Goal for YAlO3 (Pnma): find the strain along [001] under uniaxial stress that gives a density of 5.396 g/cm³, to within 0.004 g/cm³. Runs are done in VASP at the PBEsol level. Calculations are limited to -2, -1, 0, +1 and +2 %.

The first setting tried is 0 %, which gives 5.374 g/cm³. Stretching a crystal usually lowers its density. With the value too low, that points to -1 % as the next setting. Result: 5.395 g/cm³. Close enough to 5.396 g/cm³. Stopped after two runs.